Question: which of 11 crystals of space group P3m1 reaches a minimum direct gap of 0.38 eV, within 0.08 eV? I compute candidates one by one using RPBE in GPAW. For each candidate, the formation energy is already known from earlier calculations:

| candidate | formation energy (eV/atom) |
|---|---|
| Al5InP6 | -0.55 |
| InAlN2 | -0.36 |
| ScInN2 | -0.64 |
| HfSiC2 | -0.10 |
| GaAlN2 | -0.71 |
| Si5Sn | 0.11 |
| Zn3TeSeS | -0.61 |
| Si5Ge | 0.01 |
| Si4GeSn | 0.10 |
| LaYO3 | -3.26 |
| MgPbTeSe | -0.68 |

Within crystals of space group P3m1, earlier results link a higher formation energy to a smaller minimum direct gap in most cases. I let this steer the search. First, HfSiC2: 1.00 eV. The result is above the target. Next is Si5Sn, whose formation energy is higher at 0.11 eV/atom. It gives 0.38 eV. That puts it within the tolerance of the target, so this is the crystal sought, found after two runs.